Among 10 point defects in crystals that contain oxygen, which one has a change in volume per atom of 1.79 %? The tolerance is 0.10 %. Candidates are calculated one after another with PBE in Quantum ESPRESSO.

Earlier calculations provide one distance to the site's neighbours per candidate. The table lists these values.

| candidate | crystal structure | defect | mean distance to neighbours (Å) |
|---|---|---|---|
| TiTa2NiO8 | Imm2 | Mo-doped, cell of 36 atoms | 1.98 |
| La2O3 | P-3m1 | Ba-doped, cell of 30 atoms | 2.75 |
| MgTiB2O6 | R-3 | Ag-doped, cell of 40 atoms | 2.28 |
| MnZn5O6 | P3m1 | 6.67% Ga | 1.91 |
| HfTi2GeO8 | P2/m | N-doped, cell of 24 atoms | 2.02 |
| TiV2MoO10 | P4mm | 10% Cl | 2.24 |
| Ba2SrTi3O9 | Pm | 5.56% N | 2.05 |
| Ba2ZrNbO6 | Fm-3m | Sb-doped, cell of 40 atoms | 2.22 |
| TiSiO4 | Pnc2 | Zr-doped, cell of 24 atoms | 2.09 |
| Y2Si3N4O3 | P-42_1m | Al-doped, cell of 48 atoms | 1.87 |

Earlier results for point defects in crystals that contain oxygen show that those with a larger distance to the site's neighbours mostly have a larger change in volume per atom. This trend guides the choice of candidates. The first candidate is TiV2MoO10 with 10% Cl. Its change in volume per atom comes out as 30.99 %. The target is lower than this result. A candidate with a smaller distance to the site's neighbours is therefore chosen. Al-doped Y2Si3N4O3, at 1.87 Å, gives 1.27 %. The target is estimated at a distance to the site's neighbours of about 1.88 Å by a straight line through the last two points, and MnZn5O6 with 6.67% Ga, with 1.91 Å, is the closest remaining choice. It gives 0.68 %. MnZn5O6 with 6.67% Ga does not follow the rule of thumb. Its result lies further from the target, so other factors besides distance to the site's neighbours matter. Since the value is too low, we move to a larger distance to the site's neighbours. The candidate is Mo-doped TiTa2NiO8 (1.98 Å), which gives -0.90 %. The result for Mo-doped TiTa2NiO8 runs against the rule. Clearly distance to the site's neighbours is not the only factor. To raise the value, a candidate with a larger distance to the site's neighbours was selected. Ba2SrTi3O9 with 5.56% N, with 2.05 Å, gave 1.82 %. The tolerance is met by this crystal. The search took five runs in total.